Which of 9 crystals of space group Pmm2 that contain phosphorus has a density of 7.082 g/cm³, within 0.100 g/cm³? The density is calculated for one candidate at a time, with PBEsol in VASP.

Each candidate comes with a known mean atomic mass:

| candidate | mean atomic mass (u) |
|---|---|
| TaNb5P6 | 69.28 |
| Ga4As3P | 66.83 |
| GaInBiP | 106.12 |
| In4As3P | 89.38 |
| Cd3BiP | 115.44 |
| Al4Sb2AsP | 57.17 |
| MgNbPBr | 57.02 |
| GaIn3AsP3 | 72.75 |
| Al4As3P | 45.46 |

We can use a trend here. Earlier results for crystals of space group Pmm2 that contain phosphorus show that the density is mostly higher where the mean atomic mass is higher. This points to the next candidate.

The first candidate is GaInBiP. Its density comes out at 6.253 g/cm³. That is too low. So a crystal with a higher mean atomic mass comes next: Cd3BiP, whose mean atomic mass is 115.44 u. It gives 7.050 g/cm³. This is close enough to 7.082 g/cm³. The answer is Cd3BiP, with 7.050 g/cm³, after two runs.